### ZrSnPb2O6 (P4/mmm): finding the pressure that gives the wanted mean nearest-neighbour distance

We want the mean nearest-neighbour distance of ZrSnPb2O6 (P4/mmm) to be 2.199 Å, give or take 0.003 Å. The setting we change is the pressure. Each run is an r2SCAN calculation in VASP. The calculations can be done at 0, 4, 8 and 16 GPa. No other settings are available.

The first run, at 0 GPa, gives 2.216 Å. With the value too high, we look to what we know: pressure usually brings the atoms closer together. This points to 8 GPa, which gives 2.186 Å. The linear estimate from the last two runs is about 4.5 GPa. The nearest setting is 4 GPa. There we get 2.200 Å. The search ends here, after three runs, since this result meets the target within the tolerance.